# Search over biaxial strain in the (001) plane for a target minimum direct gap of GeC (zinc blende)

For GeC (zinc blende), the question was at which biaxial strain in the (001) plane its minimum direct gap would equal 5.013 eV, within 0.030 eV. It was answered with PBE0@PBE calculations run in GPAW 26.7.0. The crystal structures had been relaxed with PBEsol before these calculations. The calculations could be set up only at the following settings: 0, +1, +2 and +3 %.

The starting point was 0 %, where the value came out as 5.248 eV. The value from the first run, made at the edge of the available settings, was too high. This left settings on one side only. +2 % came next and gave 4.799 eV.

A straight line through the last two runs reached the target at about +1.0 %. The nearest available setting was +1 %, which gave 5.020 eV. Since this lay within the tolerance, the search was complete.